Tuning the minimum direct gap of Sc2AlInN4 (P-4m2) by strain along [100] under uniaxial stress

Goal: a minimum direct gap of 3.11 eV for Sc2AlInN4 (P-4m2), within 0.01 eV, by choice of strain along [100] under uniaxial stress. The runs are done with GLLB-SC in GPAW 26.7.0. The crystal structures were relaxed with PBE before these calculations. Only the settings -2.25, -1.5, -0.75 and 0 % are available for runs.

A first run at 0 % returns 3.20 eV. The first result, taken at an end of the range, was too high. This leaves only one direction open. Running with -0.75 % gives 3.15 eV.

The linear estimate from the last two runs is about -1.35 %. We use the closest setting, -1.5 %, and get 3.10 eV. This falls within the tolerance. The search is complete after three runs.